**Searching films with (110) faces for a target work function**

Using PBEsol in GPAW, we calculate the work function of 9 films with (110) faces one at a time until one lies within 0.1 eV of 3.4 eV.

Known values of the mean nearest-neighbour distance from earlier calculations are given for all candidates in the table below.

```
candidate      crystal structure                    film  mean nearest-neighbour distance (Å)
NaPb(110)                 P4/mmm                   9.5 Å                                 3.27
MnGa(110)                 P4/mmm                   5.7 Å                                 2.60
Al3CoNi2(110)             P4/mmm                   4.0 Å                                 2.46
LiBi(110)                 P4/mmm                  11.8 Å                                 3.10
IrRu(110)                      –  8 Å, Ir at the surface                                 2.58
Si3Ge2C3(110)               Fmm2                   7.1 Å                                 1.94
CoWSi(110)                     –   8 Å, W at the surface                                 2.31
Ti2AlGa(110)                Pmmm                   4.6 Å                                 2.72
CrCo2Si(110)             Heusler                   5.9 Å                                 2.35
```

Earlier results for films with (110) faces suggest a rule. Those with a larger mean nearest-neighbour distance mostly show a smaller work function, and this steers the choice.

For LiBi(110), the first candidate, the calculation gives 3.9 eV.

This is too high, so the next candidate has a larger mean nearest-neighbour distance: NaPb(110), with 3.27 Å. It gives 3.4 eV.

This crystal meets the target of 3.4 eV, and the search stops here.